I wanted the pressure at which CuO (rock salt) has a change in volume per atom of -2.705 %, to within 0.300 %. To find it, I ran PET-MAD-S 1.6 in UPET. Runs are possible at 4, 8, 12 and 16 GPa and at no other settings.

I began with 4 GPa and got -1.801 %. Since the starting setting was already an extreme one and the result was too high, I could only move in one direction. The next run, with 12 GPa, gives -4.966 %.

By a straight line through the two latest results the target lies at about 6.3 GPa. At 8 GPa, the closest available, I get -3.440 %. The search ends without a match. The target of -2.705 % lies between the results for 4 GPa and 8 GPa, which are neighbouring settings, but neither is within the tolerance. The closest is 8 GPa, with -3.440 %. A straight line between the two results reaches the target at about 6.2 GPa.